Goal: among 8 crystals of the CsCl type, find one with a density of states near the Fermi level of 0.690 states/eV per atom, within 0.030 states/eV per atom. Density of states near the Fermi level is calculated one candidate at a time with PBE+D3(BJ) in GPAW.

For each candidate, mean nearest-neighbour distance is already known from earlier calculations:

| candidate | mean nearest-neighbour distance (Å) |
|---|---|
| LuAg | 3.045 |
| LuMg | 3.174 |
| LuAu | 3.024 |
| AlSn | 3.042 |
| CdAg | 2.874 |
| LaMg | 3.375 |
| ZnAg | 2.705 |
| LuHg | 3.127 |

Among crystals of the CsCl type, earlier results link a larger mean nearest-neighbour distance to a higher density of states near the Fermi level in most cases. The search uses this to pick the next candidate.

1. LuAu is run first and gives 0.478 states/eV per atom.
2. Result too low. Next candidate LuHg, mean nearest-neighbour distance 3.127 Å, larger than before. Result 0.672 states/eV per atom.

That matches the target of 0.690 states/eV per atom, so this crystal is the answer. Search closed after two runs.